### Finding the pressure that gives TaSbCl8 (Cmmm) a target mean nearest-neighbour distance

At which pressure does the mean nearest-neighbour distance of TaSbCl8 (Cmmm) reach 2.391 Å, within 0.001 Å? We answer this with PET-OMat-S+D3(BJ) calculations in UPET 0.3.1. Our choice is restricted to 0, 0.5, 1, 1.5 and 2 GPa, because these are the only settings at which a run can be done.

The first run, at 2 GPa, gives 2.382 Å.
So far the result is too low. We know that pressure usually brings the atoms closer together, and this tells us which side to move to. The next setting is 1 GPa, and it gives 2.386 Å.
From the last two runs, a straight line suggests -0.25 GPa. We take the nearest available setting, 0 GPa, and obtain 2.391 Å.
This matches the target of 2.391 Å within the tolerance, so the search stops after three runs.